# Determination of the biaxial strain in its plane at which HfTiSe2S2 (single layer) attains a target ionisation energy

The biaxial strain in its plane at which the ionisation energy of HfTiSe2S2 (single layer) reaches 5.74 eV, within 0.02 eV, was sought by calculations at the r2SCAN level with the unnamed plane-wave code. No runs can be carried out except at -1.6, -0.8, 0, +0.8 and +1.6 %.

Initially, 0 % was used, and 5.91 eV was obtained. The first value lies above the target. To establish which way to proceed, a second run was carried out at -1.6 %. The result was 5.73 eV. The tolerance is met, and the search is concluded with two runs in total.